Which of 13 crystals that contain germanium has an effective electron mass of 0.063 mₑ, within 0.010 mₑ? I calculated the effective electron mass with PBE+D3(BJ) in VASP, one candidate at a time. All calculations start from structures that I relaxed earlier with PBE.

Values of the band gap from earlier calculations are available for all candidates. They are listed here.

```
candidate      structure  band gap (eV)
Si3Ge3N8              R3          2.833
Zn2GeSnO6             R3          1.631
Si3GePb4C8         I-4m2          0.844
Si2GeSnO8             C2          3.295
Zn4SiGe3N8            P1          1.834
Zn4Si3GeN8            P1          2.606
CsRbGe2Br6        P4/mmm          0.730
Mg2Ge2As3P            C2          0.782
GaAuGeTe2Se2          C2          0.298
In4SiGe3O14         R-3m          1.149
MgGeAsP       I2_12_12_1          1.048
Mg2Ge2AsP3            C2          1.306
SiGe3Pb4C8         I-4m2          0.477
```

Among crystals that contain germanium, earlier results show that those with a larger band gap mostly have a larger effective electron mass. I used this to guide the choice. A first run for Si3GePb4C8 gives 0.141 mₑ. The result lies above the target, so the next candidate was SiGe3Pb4C8, with a smaller band gap of 0.477 eV. Its result is 0.072 mₑ. This crystal is the one I was looking for.